At what share of Na replaced by Li does the effective hole mass of Na3Sb (P6_3/mmc) reach 0.42 mₑ, within 0.01 mₑ? To be settled by PBEsol calculations in GPAW 26.7.0. Possible settings for the runs: 0, 33.3, 50, 83.3 and 100 % only.

The first calculation, at 0 %, comes out at 0.19 mₑ. A value below the target at the end of the range leaves only one direction open. The run with 33.3 % comes next and gives 0.26 mₑ.

Moving on in the same direction to 83.3 %, since the last step fell short, gives 0.42 mₑ. Inside the tolerance, so search finished. Total: three runs.